Finding the strain along [010] under uniaxial stress that gives Al2Ga2AsP3 (Amm2) the wanted electronic permittivity

Goal: the strain along [010] under uniaxial stress that brings the electronic permittivity of Al2Ga2AsP3 (Amm2) to 9.928, within 0.008. Each run is a calculation with PBE in VASP 6.6.1. The calculations can be set up at -1.2, 0, +1.2 and +2.4 %, and at no other settings.

The first run, at 0 %, gives 9.870. The result lies below the target, and the direction is not yet known. A run at -1.2 % gives 9.834. From the last two runs, a linear estimate gives +1.9 %. The closest setting available is +2.4 %, and it gives 10.004. The straight line through the two latest points crosses the target at roughly +0.8 %. At +1.2 %, the nearest setting, the value is 9.927. That is close enough to the target of 9.928, and the search stops after four runs.